The aim is to find the biaxial strain in the (001) plane for which KTcO4 (I4_1/a) has an effective electron mass of 2.651 mₑ, with a tolerance of 0.005 mₑ. Each run is a calculation with rSCAN in VASP 6.6.1. Keep in mind that runs exist for -1.6, -0.8, 0, +0.8 and +1.6 % only.

The search begins with a run at 0 %. The result is 2.665 mₑ. That is too high, and one run alone does not show which way to go, so a second run is made at -1.6 %. It gives 2.626 mₑ.

A straight line through the last two runs reaches the target at about -0.57 %. The nearest setting available is -0.8 %, which gives 2.650 mₑ. That is close enough to the target of 2.651 mₑ, and the search ends after three runs.